### Which biaxial strain in the (001) plane gives Al3CuP2Se2 (P-4m2) the density I want

To find the biaxial strain in the (001) plane at which the density of Al3CuP2Se2 (P-4m2) comes to 3.60 g/cm³, give or take 0.01 g/cm³, I did a series of PBEsol runs in the unnamed code. I have -1, 0, +1 and +2 % to choose from when setting up runs, and nothing in between.

I started at −1 %, which gives 3.66 g/cm³.

The result so far is too high. Since stretching a crystal usually lowers its density, I moved to 0 %, which gives 3.63 g/cm³.

A straight line through the last two runs reaches the target at about +1.0 %. The nearest setting available is +1 %, which gives 3.60 g/cm³.

That is close enough to 3.60 g/cm³, so I ended the search here.